# The ionisation energy of films that contain magnesium: finding a suitable crystal

Which of 13 films that contain magnesium has an ionisation energy of 5.78 eV, within 0.10 eV? To answer this, we calculate the ionisation energy of one candidate after another with r2SCAN in VASP 6.6.1. It should be mentioned that the crystal structures had been relaxed with PBEsol before these values were calculated. For each candidate, the band gap has already been calculated. The table gives these values.

| candidate | crystal structure | film | band gap (eV) |
|---|---|---|---|
| MgCdSeS(11-20) | – | 8 Å, Se at the surface | 2.55 |
| Mg2ZnO3(001) | I4/mmm | 19.0 Å | 2.82 |
| MgS2(11-20) | R-3m | 5.9 Å | 1.47 |
| Mg3Se2S(010) | Cmc2_1 | 10.8 Å | 3.39 |
| MgGeAs2(110) | I-42d | 10.6 Å | 1.11 |
| MgTe(11-20) | wurtzite | 6.8 Å | 3.20 |
| Mg6SiGe2(001) | Immm | 13.5 Å | 0.62 |
| NaMgF3(100) | Pnma | 5.5 Å | 6.72 |
| MgCdTe2(110) | I-42d | 9.1 Å | 2.53 |
| Mg2Cd3O5(110) | – | 9 Å, Mg at the surface | 1.33 |
| KMgBi(100) | – | 7 Å, K at the surface | 0.72 |
| MgZnHg3Te5(100) | Imm2 | 6.8 Å | 1.27 |
| MgS(001) | rock salt | 15.5 Å | 3.47 |

Among films that contain magnesium, a larger band gap has mostly gone together with a higher ionisation energy in earlier results. We use this tendency to choose among the candidates.

Starting with MgZnHg3Te5(100), we obtain 5.16 eV. Since the value is too low, the next candidate should have a larger band gap. We choose MgCdTe2(110) (2.53 eV), which gives 5.87 eV. This crystal is therefore the one sought, and the search ends here.